The aim is to identify, among 12 crystals of three elements, one with a Young's modulus of 69.2 GPa within 2.0 GPa. The candidates are calculated one after the other with PBE+D3(BJ) in the unnamed plane-wave code.

From earlier calculations, the volume per atom is known for each of the candidates. The table below gives these values.

| candidate | volume per atom (Å³) |
|---|---|
| ZrHf2Se6 (P-3m1) | 24.3 |
| Al2SeS (P-6m2) | 23.0 |
| GaAgO2 (P4/mmm) | 12.9 |
| La2I3Cl3 (Amm2) | 31.4 |
| Bi3SbS6 (R-3m) | 25.0 |
| Nb2Br7Cl (Cm) | 28.3 |
| NbSbS4 (P2/m) | 21.4 |
| ScVCl8 (P2) | 24.9 |
| SnTeSe (P3m1) | 27.1 |
| TaBiBr8 (P2/m) | 32.0 |
| NaInBr4 (P3m1) | 27.6 |
| Hf3Se5S (P31m) | 23.9 |

Earlier results for crystals of three elements show that those with a larger volume per atom mostly have a lower Young's modulus. This is used to guide the choice of candidates. The calculation is first performed for Hf3Se5S, yielding a Young's modulus of 64.4 GPa. This result is too low, so a crystal with a smaller volume per atom is taken next: Al2SeS, with a volume per atom of 23.0 Å³. It gives 48.4 GPa. Against the expectation from the rule of thumb, the value for Al2SeS lies further from the target. It follows that the volume per atom is not all that matters, and further candidates are examined. A crystal with a smaller volume per atom is needed because the last value is too low. The choice falls on NbSbS4 (volume per atom 21.4 Å³), which gives 69.8 GPa. This crystal meets the target of 69.2 GPa within the tolerance and is thus the one that was sought. The search required three runs.